This search targets an in-plane stress of -2.4 GPa (within 0.4 GPa) for TaCrSe2S2 (P3m1), varying the biaxial strain in the (0001) plane. All runs use rev-vdW-DF2 in VASP. Runs can be performed at -1.5, -0.75, +0.75 and +1.5 %, but not at any intermediate setting.

Our first run is at +0.75 % and gives 1.6 GPa.

Because more stretching needs more tensile stress, a value that is too high points toward -0.75 %. That run gives -1.7 GPa.

The trend is right but the step was too short, so we run at -1.5 % and get -3.5 GPa.

The search ends without a match. Results for -1.5 % and -0.75 %, two adjacent settings, enclose -2.4 GPa but both miss the tolerance. We report -0.75 %, at -1.7 GPa, as the closest, and estimate from a straight line that the target would be reached at about -1.04 %.

All the runs described above appear in the following table, in the order in which they were made.

```
strain (%)	in-plane stress (GPa)
0.75	1.6
-0.75	-1.7
-1.5	-3.5
```